Target: a maximum zone-centre phonon frequency without LO shift of 318.05 cm⁻¹ (within 7.00 cm⁻¹) among 8 crystals that contain zinc. Candidates are calculated one at a time with WC using SIESTA 5.4.2.

Earlier calculations give the mean nearest-neighbour distance of each candidate, listed below.

```
candidate      structure  mean nearest-neighbour distance (Å)
ZnHgS2            P6_3mc                                2.395
ZnSnS2              R-3m                                2.638
YZn3C2            P6/mmm                                2.351
ZnGeO2            Pmc2_1                                1.905
Zn2HgTe2Se          P3m1                                2.625
Cu2ZnSnSe4         I-42m                                2.444
Zn3HgSeS3           P3m1                                2.380
Zn2Si       antifluorite                                2.521
```

Among crystals that contain zinc, a larger mean nearest-neighbour distance has mostly gone with a lower maximum zone-centre phonon frequency without LO shift in earlier results. The choice of the next candidate relies on this, within crystals that contain zinc only.

1. First candidate: Cu2ZnSnSe4, giving 226.64 cm⁻¹.
2. The result falls short of the target. Next is YZn3C2, whose mean nearest-neighbour distance is smaller at 2.351 Å, and it gives 403.84 cm⁻¹.
3. The last two results, joined by a straight line, point to a mean nearest-neighbour distance of about 2.396 Å. Of the remaining crystals, ZnHgS2 (2.395 Å) is nearest, with 339.95 cm⁻¹.

No untried candidate has a mean nearest-neighbour distance between 2.395 Å and 2.444 Å, the interval indicated by the search rule and the results obtained. The search stopped after three runs. Closest value: 339.95 cm⁻¹, for ZnHgS2.